# Volume per atom of Ru (hcp) as a function of biaxial strain in the (10-10) plane

For Ru (hcp), which biaxial strain in the (10-10) plane gives a volume per atom of 13.38 Å³ within 0.03 Å³? Calculations with PET-OMat-S in UPET decide. The admissible settings are -2.4, -1.6, -0.8 and 0 %, and no others.

First result, at 0 %, is 13.77 Å³. Result so far: too high. Known relation: stretching a crystal usually gives it more volume. Next setting accordingly: -0.8 %. Value: 13.62 Å³. The linear estimate is about -2.08 %, and the nearest setting available is -2.4 %. It gives 13.32 Å³. Bracket: -2.4 % to -0.8 %. Run inside it, at -1.6 %: 13.47 Å³. Search ended without a match. Adjacent settings -2.4 % and -1.6 % bracket 13.38 Å³, yet neither is within the tolerance. The nearer result is that of -2.4 %, 13.32 Å³. By linear interpolation, the target would be reached at about -2.08 %.